This search looked for a heat capacity at 300 K of 22.45 J/(K·mol of atoms), within 0.10 J/(K·mol of atoms), among 14 crystals with the antifluorite structure. The heat capacity at 300 K was computed candidate by candidate with PET-OMAD-S in UPET 0.3.1.

The table below records the volume per atom of each candidate, taken from earlier calculations.

\begin{tabular}{lr}
\hline
candidate & volume per atom (Å³) \\
\hline
Na2S & 22.962 \\
Ga2Pd & 17.116 \\
Ru2P & 13.723 \\
Al2Au & 18.042 \\
K2O & 21.159 \\
Mg2Si & 21.061 \\
Ca2Ge & 29.979 \\
Rb2S & 37.646 \\
Li2Se & 17.530 \\
Mg2Pb & 26.509 \\
Mg2Sn & 25.489 \\
Li2S & 15.047 \\
In2Pd & 21.432 \\
In2Au & 23.301 \\
\hline
\end{tabular}

Earlier data on crystals with the antifluorite structure linked a larger volume per atom with a higher heat capacity at 300 K in most cases. This relation, limited to crystals with the antifluorite structure, directed the search.

For K2O, the first candidate, the result was 25.49 J/(K·mol of atoms). The result lay above the target. The next candidate, Ru2P, had a smaller volume per atom (13.723 Å³) and gave 22.51 J/(K·mol of atoms). Ru2P met the target with 22.51 J/(K·mol of atoms), after two runs.